Among 11 crystals of space group Pmm2 that contain oxygen, we looked for a minimum direct gap of 1.769 eV, within 0.090 eV. The minimum direct gap was computed with PBE in GPAW 26.7.0 for one candidate at a time. We took the structures from earlier relaxations with r2SCAN.

The mean atomic mass of each candidate is known and given in the table.

| candidate | mean atomic mass (u) |
|---|---|
| KScHf2O6 | 53.70 |
| Zr3HfO8 | 48.35 |
| Sr2HfTiO6 | 49.76 |
| KScTi2O6 | 27.58 |
| NbPb2BiO6 | 81.23 |
| HfWO5 | 63.19 |
| Ba2HfTiO6 | 59.70 |
| Ta2O5 | 63.13 |
| ZrTi2Pb3O9 | 63.50 |
| TaNbO5 | 50.55 |
| ZrHf2TiO8 | 52.01 |

We guided the choice by a trend seen in earlier results for crystals of space group Pmm2 that contain oxygen. Those with a higher mean atomic mass mostly show a smaller minimum direct gap.

The first candidate is Zr3HfO8. Its minimum direct gap is 4.250 eV. To lower the result, we chose NbPb2BiO6, whose mean atomic mass is higher (81.23 u). This gives 1.726 eV. This is the crystal that was sought.